The search covers 14 crystals of space group C2/m, looking for a refractive index of 2.252 within 0.020. I calculated the refractive index for one candidate at a time, with PBEsol in the unnamed code.

Earlier calculations give the minimum direct gap for every candidate, listed here:

```json
[
  {"candidate": "Mg2Nb2O7", "minimum direct gap (eV)": 3.5},
  {"candidate": "Ba5SeS4", "minimum direct gap (eV)": 2.1},
  {"candidate": "Al2Ga2GeO8", "minimum direct gap (eV)": 3.1},
  {"candidate": "Y2Si2O7", "minimum direct gap (eV)": 4.8},
  {"candidate": "Al2O3", "minimum direct gap (eV)": 4.8},
  {"candidate": "CaV2O6", "minimum direct gap (eV)": 2.9},
  {"candidate": "LuNbO4", "minimum direct gap (eV)": 3.6},
  {"candidate": "Y2C3N6", "minimum direct gap (eV)": 2.6},
  {"candidate": "Sc4AlInN6", "minimum direct gap (eV)": 1.6},
  {"candidate": "ZrO2", "minimum direct gap (eV)": 4.6},
  {"candidate": "Si3GeO8", "minimum direct gap (eV)": 3.9},
  {"candidate": "Mg2SiGeO6", "minimum direct gap (eV)": 3.6},
  {"candidate": "Ba2LaNbO6", "minimum direct gap (eV)": 3.3},
  {"candidate": "CaMg2Hg3O6", "minimum direct gap (eV)": 2.3}
]
```

A helpful pattern from earlier work on crystals of space group C2/m is that those with a larger minimum direct gap mostly have a lower refractive index. We can use that to decide which candidate to try.

The first candidate is Al2Ga2GeO8, and its refractive index comes out at 1.894.

Too low, so the next choice is a crystal whose minimum direct gap is smaller. That is Ba5SeS4, at 2.1 eV, and it comes out at 2.258.

This crystal is the answer, since its result is within the tolerance of the target.